Ta2Nb2SbAs4P3 (Cm): which biaxial strain in the (010) plane gave the density we were after

What we set out to find was the biaxial strain in the (010) plane that brought the density of Ta2Nb2SbAs4P3 (Cm) to 8.46 g/cm³ within 0.01 g/cm³, using PBEsol calculations in VASP 6.6.1. Only the settings -1.5, -1, -0.5 and 0 % are admissible for the calculations.

We started at 0 % and got 8.39 g/cm³. Since stretching a crystal usually lowers its density, and our value was too low, we went to -0.5 % next. It came out at 8.45 g/cm³. That fell inside the tolerance, and we were done after two runs.